## Search among crystals that contain molybdenum for a specified transverse speed of sound

Among 12 crystals that contain molybdenum, a crystal with a transverse speed of sound of 4.1 km/s (tolerance 0.1 km/s) is sought. Candidates are calculated one after the other with MACE-MPA-0 using MACE.

The table below lists the candidates together with their mean nearest-neighbour distance, as obtained in earlier calculations.

| candidate | structure | mean nearest-neighbour distance (Å) |
|---|---|---|
| CoNiMo | I4mm | 2.536 |
| CuPtMo6 | Pm-3 | 2.534 |
| FeMo4Se8 | F-43m | 2.449 |
| Co2AgMo | P4/mmm | 2.623 |
| TiTa2Co8Mo | P3m1 | 2.479 |
| MoSiN2 | R-3m | 2.029 |
| Ti2CoMo | P4/mmm | 2.645 |
| NbMo3 | P2/m | 2.751 |
| HfMoCN | R3m | 2.211 |
| WMo3N4 | Fmm2 | 2.169 |
| TaMo3N4 | P-6m2 | 2.180 |
| Ta2MoN3 | R32 | 2.211 |

For crystals that contain molybdenum, a lower transverse speed of sound has mostly been found together with a larger mean nearest-neighbour distance in earlier results, and candidates are chosen on this basis.

The first crystal calculated is NbMo3, with a transverse speed of sound of 3.2 km/s.

The value falls short of the target. Next, FeMo4Se8 is chosen for its smaller mean nearest-neighbour distance (2.449 Å), and 2.4 km/s is obtained.

For FeMo4Se8, the rule of thumb fails, as the result departs from the target. Other factors besides the mean nearest-neighbour distance must play a part, and the search proceeds. As the value lies below the target, MoSiN2 is selected, having a smaller mean nearest-neighbour distance of 2.029 Å. It gives 4.2 km/s.

This is the crystal that was sought, and the search ends after three runs.